The question considered here is at which biaxial strain in the (010) plane the minimum optical phonon frequency of BN (Fmm2) reaches 584 cm⁻¹, to within 5 cm⁻¹. It is answered by calculations with GFN1-xTB in tblite. The available settings are restricted to -3.6, -2.4, -1.2 and 0 %, and no intermediate values can be computed.

The first run, at -1.2 %, gives 619 cm⁻¹. The result lies above the target. To establish which way to move, a second run is made at 0 %, yielding 635 cm⁻¹. A linear estimate from the last two results places the target near -3.8 %. The run is therefore made at -3.6 %, the closest setting available, and yields 572 cm⁻¹. According to a straight line through the last two points, the target lies at about -2.9 %. Of the available settings, -2.4 % is nearest. It yields 599 cm⁻¹. Although the target of 584 cm⁻¹ is enclosed by the results for -3.6 % and -2.4 %, two neighbouring settings, both miss the tolerance. The best available setting is therefore -3.6 %, with 572 cm⁻¹. By linear interpolation, the target would be reached at about -3.1 %.

A complete list of the runs, arranged in the order in which they were made, is given below.

| strain (%) | min. optical phonon at Γ (cm⁻¹) |
|---|---|
| -1.2 | 619 |
| 0 | 635 |
| -3.6 | 572 |
| -2.4 | 599 |